### Choice of biaxial strain in the (0001) plane for a target density in La2ZnP2Te (P-6m2)

We look for the biaxial strain in the (0001) plane at which La2ZnP2Te (P-6m2) has a density of 4.28 g/cm³, within 0.01 g/cm³. The runs use PET-MAD-S 1.6 in UPET 0.3.1. The calculations are restricted to the settings -0.75, 0, +0.75 and +1.5 %.

The search begins at 0 %, where the value is 4.37 g/cm³.

The value so far is too high. Since stretching a crystal usually lowers its density, the next run uses +0.75 %. It gives 4.32 g/cm³.

A line through the last two points meets the target at about +1.35 %. The run at +1.5 %, the nearest setting, yields 4.28 g/cm³.

The result lies within the tolerance, and the search stops here, after three runs.